### Tuning the ionisation energy of GeS (single layer) by biaxial strain in its plane

This search determines the biaxial strain in its plane that brings the ionisation energy of GeS (single layer) to 5.390 eV, within 0.006 eV. Calculations use r2SCAN and are performed in GPAW. The geometries are those obtained from an earlier relaxation with PBE. Runs are available only at the following settings: -0.5, 0, +0.5 and +1 %.

First run: setting 0 %, result 5.297 eV.
Since the value falls short of the target and a single point gives no slope, a run at +0.5 % follows. Result: 5.371 eV.
The target has not yet been reached in the direction of the last step, so the setting is moved further, to +1 %. Result: 5.386 eV.
The tolerance is met. No further runs are made.